For ScAlIn4N6 (P3m1), we are looking for the pressure that gives a density of 6.605 g/cm³ within 0.030 g/cm³. Each run is a PBEsol calculation in Quantum ESPRESSO 7.5. For now, the set of settings we can run is limited to 0, 5, 10, 15 and 20 GPa.

Starting from 0 GPa, we get 5.930 g/cm³. Our current value is too low, and pressure raises the density. That tells us which side to search, so the next setting was 5 GPa, giving 6.122 g/cm³. The value moved toward the target but fell short, so the next run is further along, at 10 GPa, giving 6.297 g/cm³. A straight line through the last two runs reaches the target at about 18.8 GPa. The nearest setting we can use is 20 GPa, which gives 6.608 g/cm³. This meets the target of 6.605 g/cm³ within the tolerance, and the search is finished.